Screening films that contain indium for a target ionisation energy

Here we search among crystals. There are 10 films that contain indium to choose from. We want an ionisation energy of 5.331 eV (within 0.020 eV). Each calculation uses GPAW 26.7.0 with PBE and covers one candidate. Before these calculations, each structure was relaxed with PBEsol. Earlier calculations give the band gap of each candidate. They are listed below.

```json
[
  {"candidate": "AlInP2(11-20)", "crystal structure": "P3m1", "film": "8.0 Å", "band gap (eV)": 1.79},
  {"candidate": "GaInN2(11-20)", "crystal structure": "–", "film": "8 Å, In at the surface", "band gap (eV)": 0.80},
  {"candidate": "AlInAsP(010)", "crystal structure": "Pm", "film": "18.4 Å", "band gap (eV)": 0.99},
  {"candidate": "Al2InAs3(11-20)", "crystal structure": "P3m1", "film": "4.1 Å", "band gap (eV)": 1.78},
  {"candidate": "InTlSe2(101)", "crystal structure": "I4/mcm", "film": "7.8 Å", "band gap (eV)": 1.33},
  {"candidate": "Ga2InP3(100)", "crystal structure": "Imm2", "film": "7.9 Å", "band gap (eV)": 1.29},
  {"candidate": "GaInAsP(010)", "crystal structure": "Pm", "film": "14.2 Å", "band gap (eV)": 1.06},
  {"candidate": "Al5InSeC3S2(10-10)", "crystal structure": "–", "film": "10 Å, In at the surface", "band gap (eV)": 0.91},
  {"candidate": "In2TeS(100)", "crystal structure": "Pmn2_1", "film": "8.4 Å", "band gap (eV)": 0.93},
  {"candidate": "Al2GaInN4(010)", "crystal structure": "–", "film": "12 Å, Ga at the surface", "band gap (eV)": 1.36}
]
```

For films that contain indium, past results show a trend. When the band gap is larger, the ionisation energy is mostly higher as well. We let this guide the search.

1. Candidate one is Al2GaInN4(010), with a result of 5.505 eV.
2. Since the value exceeds the target, the next candidate should have a smaller band gap. This is Ga2InP3(100), at 1.29 eV, which yields 5.324 eV.

So this is the crystal that matches the target of 5.331 eV. The search ends.